Goal of this workflow: a band gap of 1.39 eV (within 0.02 eV) for CdSe (zinc blende), reached by adjusting the pressure. Each run is an HSE06 calculation in PySCF. The geometries going into these calculations come from a prior relaxation with PBEsol. Only the following settings are available for runs: 0, 2, 4, 6 and 8 GPa.

To begin, we calculate at 0 GPa. The result is 1.23 eV.
With the first run at the end of the range already too low, every remaining candidate lies on one side. The workflow picks 4 GPa and obtains 1.40 eV.
Since the value is within the tolerance, the workflow stops at this point.
For exactly 1.39 eV, interpolation between the runs gives a setting of roughly 3.76 GPa.